### RbCl (rock salt): finding the pressure for a given change in volume per atom

We seek the pressure at which RbCl (rock salt) has a change in volume per atom of −11.75 % (tolerance 0.60 %). The change in volume per atom is calculated with SCAN, using GPAW. Only 1.5, 3, 4.5 and 6 GPa may be used as settings for the runs.

Starting at 1.5 GPa, the calculation gives −6.67 %. The first run, at the outermost setting, gave a value that is too high. With that, the search can only move in one direction. Next comes 3 GPa, with a result of −11.46 %. This falls within the tolerance, which ends the search.